## Minimum direct gap of MgCdSn2O6 (R3) as a function of biaxial strain in the (11-20) plane

Question: at which biaxial strain in the (11-20) plane does the minimum direct gap of MgCdSn2O6 (R3) reach 1.74 eV, within 0.01 eV? Answered by calculations with PBE in GPAW. Runs can be made only at -1.5, -0.75, 0, +0.75 and +1.5 %.

First result, at 0 %, is 1.72 eV. The value is too low. One run does not give the direction, so a second run follows at +0.75 %: 1.67 eV. Wrong direction. Next run on the other side, at -0.75 %: 1.74 eV. That meets the target of 1.74 eV within the tolerance, so no further run is needed.

The runs, in order of execution:

| strain (%) | minimum direct gap (eV) |
|---|---|
| 0 | 1.72 |
| 0.75 | 1.67 |
| -0.75 | 1.74 |